Screening films that contain tin for a chosen surface energy

I go through 11 films that contain tin one by one, calculating the surface energy with PBE in GPAW, until one is within 0.1 J/m² of 0.9 J/m².

I collect the mean nearest-neighbour distance of each candidate from earlier calculations in the table below.

<table>
<tr><th>candidate</th><th>crystal structure</th><th>film</th><th>mean nearest-neighbour distance (Å)</th></tr>
<tr><td>CdSnTe2(11-20)</td><td>R-3m</td><td>8.9 Å</td><td>2.859</td></tr>
<tr><td>Mg6SiGeSn(100)</td><td>Imm2</td><td>6.9 Å</td><td>2.756</td></tr>
<tr><td>Si2Ge2SnC(010)</td><td>Cm</td><td>7.4 Å</td><td>2.102</td></tr>
<tr><td>GeSnTeSe(11-20)</td><td>R3m</td><td>6.3 Å</td><td>2.662</td></tr>
<tr><td>CuPtSn2(010)</td><td>Pnnm</td><td>10.7 Å</td><td>2.677</td></tr>
<tr><td>Ge2SnTe3(010)</td><td>Cm</td><td>4.3 Å</td><td>2.874</td></tr>
<tr><td>SnSiO4(110)</td><td>I4_1/amd</td><td>7.0 Å</td><td>1.748</td></tr>
<tr><td>SiSnC2(11-20)</td><td>R3m</td><td>10.0 Å</td><td>1.930</td></tr>
<tr><td>GeSnO4(100)</td><td>I-4m2</td><td>3.9 Å</td><td>1.883</td></tr>
<tr><td>Ge2SnPb(11-20)</td><td>R3m</td><td>8.9 Å</td><td>2.715</td></tr>
<tr><td>Ge2Sn3(100)</td><td>P4/mbm</td><td>8.0 Å</td><td>2.842</td></tr>
</table>

Among films that contain tin, a larger mean nearest-neighbour distance has mostly gone with a lower surface energy in earlier results, so I let the mean nearest-neighbour distance guide my choice.

Run 1 is Ge2Sn3(100), giving 0.3 J/m².

Below target, so I go to Si2Ge2SnC(010), with a smaller mean nearest-neighbour distance of 2.102 Å, and get 0.7 J/m².

Too low, so next a crystal with a smaller mean nearest-neighbour distance: GeSnO4(100), at 1.883 Å. It gives 0.6 J/m².

Against the rule of thumb, GeSnO4(100) takes me further from the target. The mean nearest-neighbour distance alone does not decide it, and I go on. Since the value is too low, I pick SnSiO4(110), whose mean nearest-neighbour distance is smaller at 1.748 Å. Result: 1.0 J/m².

That is the one. I stop here.